Among 11 crystals with the rock-salt structure, we look for a minimum direct gap of 2.7 eV, within 0.1 eV. The minimum direct gap of each candidate is calculated in turn, with PBEsol in FLEUR. Keep in mind that the structures were not relaxed with the same method: the relaxation was done with PBE.

To guide the search we use the mean atomic mass, already known for each candidate and listed below.

| candidate | mean atomic mass (u) |
|---|---|
| RbCl | 60.5 |
| SrS | 59.8 |
| MgO | 20.2 |
| GaN | 41.9 |
| LiH | 4.0 |
| TlI | 165.6 |
| TlBr | 142.1 |
| AgCl | 71.7 |
| KBr | 59.5 |
| SrTe | 107.6 |
| TlCl | 119.9 |

Among crystals with the rock-salt structure, a higher mean atomic mass has mostly gone with a smaller minimum direct gap in earlier results. This tells us where to look first.

For MgO, our first candidate, the calculation gives 4.4 eV. Since we are above the target, we move to a higher mean atomic mass. The candidate is TlCl (119.9 u), and it gives 2.4 eV. Drawing a straight line through the two latest results, we expect the target at a mean atomic mass of about 104.9 u. We take SrTe, at 107.6 u, and obtain 2.4 eV. Since we are below the target, we move to a lower mean atomic mass. The candidate is AgCl (71.7 u), and it gives 2.8 eV. This crystal meets the target of 2.7 eV within the tolerance, so it is the one we were looking for. The search took four runs.